### Searching crystals that contain caesium for a target formation energy

We search 10 crystals that contain caesium for one with a formation energy of −1.0954 eV/atom, within 0.0400 eV/atom, and calculate each candidate in turn with r2SCAN in VASP.

Earlier calculations give the mean nearest-neighbour distance for every candidate, as the following table shows.

```
candidate      structure  mean nearest-neighbour distance (Å)
Cs3SbBr6           Fm-3m                               3.1644
Cs2SiCl5F           I4mm                               2.4116
CsKHfH6O6             R3                               1.3011
Cs2AuBiI6         P4/mmm                               3.2245
Cs2Ta2Se3S3         P3m1                               2.6625
Cs3As              Fm-3m                               3.8371
CsScHf2O6           Amm2                               2.1050
Cs2CdSnBr2Cl4     I4/mmm                               2.9167
Cs2CdCl4          I4/mmm                               2.8685
CsLiSn4Cl10         I422                               2.7206
```

Earlier results for crystals that contain caesium show that those with a larger mean nearest-neighbour distance mostly have a higher formation energy. We use this to guide the choice.

The first candidate is Cs2SiCl5F, and its formation energy comes out as −2.0597 eV/atom.

Too low, so we pick Cs2AuBiI6, with a larger mean nearest-neighbour distance of 3.2245 Å, and get −1.0136 eV/atom.

Fitting a straight line to the last two results gives about 3.1609 Å for the mean nearest-neighbour distance. The closest candidate left is Cs3SbBr6 (3.1644 Å), which yields −1.5956 eV/atom.

This search finds no match. Going by the results and the rule that guides the search, the wanted mean nearest-neighbour distance lies between 3.1644 Å and 3.2245 Å. None of the candidates we have not yet tried fall in that window. The best result remains Cs2AuBiI6's, at −1.0136 eV/atom.